Which of the 14 crystals that contain titanium has an elastic constant C44 within 5.0 GPa of 71.6 GPa? I calculated the candidates in turn with SevenNet-0, using SevenNet.

For each candidate, the volume per atom from earlier calculations is as follows.

```
candidate            volume per atom (Å³)
TiSiC2 (R3m)                       11.711
TiZnO3 (R-3c)                      10.590
TiNbCo4 (F-43m)                    12.525
Sc2TiBiO6 (R3)                     12.761
Ti2Co5NiW2 (P4/mmm)                12.668
MgTiO3 (R32)                       10.479
TiSn3Se8 (R-3m)                    26.894
ZrHf2TiSe8 (I-42m)                 23.288
TiSiO4 (P-42_1m)                    9.317
TiMo2Si2C5 (R3m)                   11.848
TiCrN2 (P4/mmm)                     9.334
Hf3TiC3N (R3m)                     11.771
Ti2CoRuSb2 (R3m)                   18.422
Zr2HfTi3N6 (P3m1)                  10.863
```

Earlier results for crystals that contain titanium show that those with a larger volume per atom mostly have a lower elastic constant C44, and this is used to guide the choice of candidates. The calculation for ZrHf2TiSe8, the first candidate, gives 3.5 GPa. Too low, so Sc2TiBiO6 was next, as its volume per atom of 12.761 Å³ is smaller. The result was 49.2 GPa. That is too low, so the next candidate should have a smaller volume per atom: MgTiO3, at 10.479 Å³. It gave 69.1 GPa. This is the crystal in question, and the search ends after three runs.